## Targeting a specified effective electron mass in AlB3N4 (Pmm2) through control of pressure

This search seeks the pressure for which AlB3N4 (Pmm2) has an effective electron mass of 0.912 mₑ, with a tolerance of 0.004 mₑ. Each run is a rev-vdW-DF2 calculation performed in VASP. Calculations are available only at the following settings: 0, 3, 4.5 and 6 GPa.

The initial setting is 4.5 GPa. This gives 0.901 mₑ. As the result falls short of the target and its dependence on the setting is not yet known, a second point is taken at 0 GPa, which gives 1.051 mₑ.

The target is bracketed by the runs at 0 GPa and 4.5 GPa. A run at 3 GPa, between these settings, returns 0.919 mₑ. The settings 3 GPa and 4.5 GPa are neighbours, and the target of 0.912 mₑ lies between their results, but neither result is within the tolerance. The closer of the two is 3 GPa, with 0.919 mₑ. A linear interpolation between them reaches the target at about 3.6 GPa.

All runs of this study are tabulated below in the order of their execution.

```
pressure (GPa)	electron mass (mₑ)
4.5	0.901
0	1.051
3	0.919
```